We search 11 crystals that contain zirconium for one with a formation energy of −1.1785 eV/atom. A deviation of up to 0.1000 eV/atom is accepted. Each candidate is calculated in turn with SCAN in VASP.

Earlier calculations give the mean nearest-neighbour distance of each candidate. The table lists them.

```
candidate,structure,mean nearest-neighbour distance (Å)
Zr3C2,R3m,2.2737
SrZrSeO2,P4/mmm,2.3866
CaZrAl2O6,P4/mmm,1.9641
ZrAlNi2,P6_3/mmc,2.4916
Sr2ZrSnO6,Fm-3m,2.2116
ZrHfSe4,P-4m2,2.6566
ZrPbSeO2,P4/mmm,2.3802
ZrAs,rock salt,2.7220
Ba2ZrTiO6,P4/mmm,2.1845
Zr2TiTaN2,Amm2,2.1492
SrZrAl2O6,R32,1.9549
```

Earlier results for crystals that contain zirconium show a pattern. Those with a larger mean nearest-neighbour distance mostly have a higher formation energy. This guides our choice among them. The first crystal tried is Ba2ZrTiO6. The result is −3.5874 eV/atom. This is below the target. A larger mean nearest-neighbour distance should help. ZrHfSe4 has a mean nearest-neighbour distance of 2.6566 Å, and its result is −1.1858 eV/atom. The result lies within the tolerance. So this is the crystal sought.